Looking among 8 crystals of space group I-4m2 for a band gap of 4.787 eV within 0.200 eV. Band gap is calculated for one candidate at a time, with mBJ in VASP. Relaxation of the structures was done earlier, with PBE. Mean atomic mass, already known, for each candidate:

| candidate | mean atomic mass (u) |
|---|---|
| Sc2GeTe4 | 96.13 |
| Ga3As2P | 65.00 |
| GeSb2S4 | 63.48 |
| In3As2P | 87.55 |
| In3AsP2 | 80.22 |
| ZrHf2SiO8 | 50.36 |
| Hf2TiSiO8 | 46.74 |
| Al3As2P | 43.63 |

The choice is guided by earlier results for crystals of space group I-4m2: where the mean atomic mass is higher, the band gap is mostly smaller.

The first candidate, In3As2P, gives 0.653 eV.

The result is too low, so Hf2TiSiO8 follows, its mean atomic mass lower at 46.74 u. Result 4.730 eV.

This crystal lies within tolerance of the target, and the search is complete.